It is to be determined which of 13 crystals that contain thallium reaches a minimum direct gap of 0.770 eV, with a tolerance of 0.100 eV. The calculations are run one candidate at a time in VASP, with PBEsol.

The formation energy of each candidate, known from earlier calculations, is listed in the table below.

| candidate | formation energy (eV/atom) |
|---|---|
| Tl2BrCl (R-3m) | −0.92 |
| ScTlF4 (P4/mmm) | −3.18 |
| AlGa3TlP5 (R3m) | −0.28 |
| Na2TlAgO2 (I4mm) | −0.84 |
| NaTlCl2 (P4/mmm) | −1.32 |
| Tl2Au2SnS4 (Ibam) | −0.24 |
| Tl2Pb3O5F2 (I4/mmm) | −1.09 |
| Rb2LuTlCl6 (P4/mmm) | −1.78 |
| Tl3AsS3 (R3m) | −0.29 |
| Mg2AlTlBr8 (Cmmm) | −1.25 |
| RbTlO (P4/nmm) | −0.83 |
| CsTiTlBr6 (P3m1) | −1.42 |
| TaTlF8 (Amm2) | −2.59 |

Earlier results for crystals that contain thallium show that those with a higher formation energy mostly have a smaller minimum direct gap. This was used to guide the choice of candidates.

First, AlGa3TlP5 is tried, giving 0.580 eV. Too low a value is found, so the search moves to a lower formation energy. For Tl3AsS3, with −0.29 eV/atom, 0.717 eV is obtained. Since the result lies within the tolerance of the target, the search among the crystals is ended here, after two runs.